The question here is at which biaxial strain in the (0001) plane the band gap of LaYO3 (P3m1) reaches 4.188 eV, to within 0.010 eV. We answer it with TPSS calculations in Quantum ESPRESSO 7.5. Keep in mind that a different method, PBEsol, was used to relax the crystal structures before these calculations were done. Keep in mind that the search is limited to the settings 0, +1, +2 and +3 %, because runs can only be carried out at these.

The first run, at 0 %, gives 4.253 eV. We started at the edge of the range of settings. That result was too high, which left only the settings on one side as candidates. Of these, +2 % came next, with a result of 4.129 eV.

Drawing a straight line through the last two results, we expect the target near +1.0 %. We take the closest setting we can, +1 %, and get 4.192 eV. This meets the target within the tolerance, and the search stops here. All together, three runs were made.